## The electron affinity of films that contain sulfur and the selection of a candidate

Calculations with PBE in SIESTA were made one candidate at a time to find which of 9 films that contain sulfur had an electron affinity of 4.03 eV, with a tolerance of 0.09 eV. Relaxation of the crystal structures had been carried out earlier, with r2SCAN. Values of the band gap, known for each candidate from earlier work, are given in the table below.

```
candidate,crystal structure,film,band gap (eV)
ZnCdSeS(11-20),R3m,8.0 Å,1.9
Cd2HgSeS2(010),Cm,8.3 Å,1.5
BaTeS2(100),P-42_1m,14.4 Å,1.2
ZnHg2TeS2(100),Imm2,8.6 Å,1.5
Cs2S3(100),Cmc2_1,7.6 Å,1.8
BaSnS2(010),P2_1/c,6.2 Å,2.1
Zn5TeSe2S2(100),Imm2,4.0 Å,2.3
KYS2(11-20),R-3m,4.1 Å,3.1
Zn2SeS(11-20),P3m1,5.8 Å,2.9
```

The selection was guided by earlier results for films that contain sulfur, in which the electron affinity was mostly smaller where the band gap was larger.

The first crystal calculated was ZnCdSeS(11-20). Its electron affinity came out at 3.93 eV.

Too low a value led to Cs2S3(100), whose band gap of 1.8 eV was smaller. The calculation gave 2.03 eV.

Against expectation, the result for Cs2S3(100) lay further from the target, showing that the band gap was not all that counted. Further candidates followed. As the value was below the target, BaTeS2(100) was calculated next, having a smaller band gap, 1.2 eV. It gave 3.99 eV.

This result met the target of 4.03 eV within the tolerance, so the crystal sought had been identified after three runs.